Searching crystals of space group Pm-3m for a given density

The task is to find, among 14 crystals of space group Pm-3m, one whose density is 10.063 g/cm³ within 0.400 g/cm³. The density comes from PBEsol calculations in VASP 6.6.1, run for one candidate at a time.

Here is the mean atomic mass for all candidates, which was known beforehand.

| candidate | mean atomic mass (u) |
|---|---|
| GaIn3As4 | 89.23 |
| ZnCu3O4 | 40.00 |
| Hf3SiN4 | 77.45 |
| La4Bi3Sb | 163.04 |
| Cs3RbCl4 | 78.25 |
| K4H3Cl | 24.36 |
| K3SeF | 43.05 |
| Rb3KCl4 | 54.66 |
| PdCu3N | 62.21 |
| RbK3Cl4 | 43.07 |
| ZrNb3C4 | 52.25 |
| Ba3SrS4 | 78.48 |
| Hf3PbB | 150.70 |
| Hf3NbO8 | 63.03 |

In earlier results for crystals of space group Pm-3m, the mean atomic mass and the density mostly rise together. A higher mean atomic mass therefore points to a higher density, and that guides the choice.

The search begins with PdCu3N, which gives 9.239 g/cm³.

Too low. The next candidate is Hf3SiN4, whose mean atomic mass is higher at 77.45 u, and it gives 11.469 g/cm³.

A linear estimate from the last two points places the target near a mean atomic mass of 67.84 u. The nearest candidate left is Hf3NbO8 (63.03 u), which gives 10.024 g/cm³.

The value is acceptably close to 10.063 g/cm³, which makes this crystal the answer.